# Searching crystals of three elements for a target maximum zone-centre phonon frequency without LO shift

Which of 9 crystals of three elements has a maximum zone-centre phonon frequency without LO shift of 215.84 cm⁻¹, within 20.00 cm⁻¹? I calculate the maximum zone-centre phonon frequency without LO shift with r2SCAN in VASP, one candidate at a time. The mean nearest-neighbour distance of each candidate is known from earlier calculations and is listed below.

```
candidate  structure  mean nearest-neighbour distance (Å)
KCaBi         P4/nmm                               3.3440
K3TeF          Pm-3m                               2.8458
AgPd2Sn       P4/mmm                               2.8068
AlIn3N4         Cmmm                               2.2023
CsScSe2         R-3m                               2.9569
Cd2SeS           R3m                               2.5751
IrSbTe         P2_13                               2.6667
Al2InAs3       I-4m2                               2.4927
CsSeN           Amm2                               2.1783
```

My choice was guided by earlier results for crystals of three elements. In these, a larger mean nearest-neighbour distance mostly comes with a lower maximum zone-centre phonon frequency without LO shift.

Starting with AlIn3N4, I obtain a maximum zone-centre phonon frequency without LO shift of 630.73 cm⁻¹. Too high, so next comes K3TeF with a larger mean nearest-neighbour distance of 2.8458 Å, giving 221.11 cm⁻¹. It matches the target of 215.84 cm⁻¹, so the search ends with this crystal.